For SiGe2C (P3m1), the pressure is sought that brings the volume per atom to 16.241 Å³, within 0.030 Å³, using rev-vdW-DF2 calculations in VASP. The accessible settings are limited to 0, 0.5, 1 and 1.5 GPa.

The search starts at 1.5 GPa, which gives 16.161 Å³.

So far the result is too low. Because pressure lowers the volume per atom, the search moves to 0.5 GPa. The result there is 16.430 Å³.

By a linear estimate the target lies at about 1.20 GPa. The run at 1 GPa, the nearest setting, gives 16.291 Å³.

The settings 1 GPa and 1.5 GPa are neighbours, and the target of 16.241 Å³ falls between their results. Neither is within tolerance. The best available is 1 GPa, with 16.291 Å³. Interpolation between the two suggests about 1.19 GPa.